The question here is at which biaxial strain in the (001) plane the volume per atom of LaFe4P12 (Im-3) reaches 14.11 Å³, within 0.02 Å³. We answer it with PBEsol calculations in Quantum ESPRESSO. The available settings are limited to 0, +0.75, +1.5 and +2.25 %.

The first run, at 0 %, gives 13.64 Å³. Our current value is too low, and stretching a crystal usually gives it more volume. The search therefore moves to +1.5 %, which gives 13.96 Å³.

A straight line through the last two runs reaches the target at about +2.20 %. The nearest setting available is +2.25 %, which gives 14.12 Å³. This is close enough to the target, and no further runs are needed.